**Matching a wanted volume per atom among crystals of space group Ia-3**

We have 10 crystals of space group Ia-3 and want one with a volume per atom of 24.570 Å³, give or take 0.400 Å³. Each candidate gets its own r2SCAN calculation in the unnamed plane-wave code.

The search can draw on the mean atomic mass, known for all candidates and listed below.

| candidate | mean atomic mass (u) |
|---|---|
| In2O3 | 55.53 |
| Mg3P2 | 26.97 |
| Gd2O3 | 72.50 |
| Be3P2 | 17.80 |
| Zn3P2 | 51.62 |
| Si | 28.09 |
| La2O3 | 65.16 |
| Sc2O3 | 27.58 |
| Cd3P2 | 79.84 |
| Hg3P2 | 132.74 |

The search draws on a trend in earlier results for crystals of space group Ia-3. Those with a higher mean atomic mass mostly show a larger volume per atom.

In2O3 goes first, with a volume per atom of 13.101 Å³. Since the value lies below the target, we choose Hg3P2 for its higher mean atomic mass, 132.74 u. Its result is 24.681 Å³. This crystal fits the target, and the search finishes after two runs.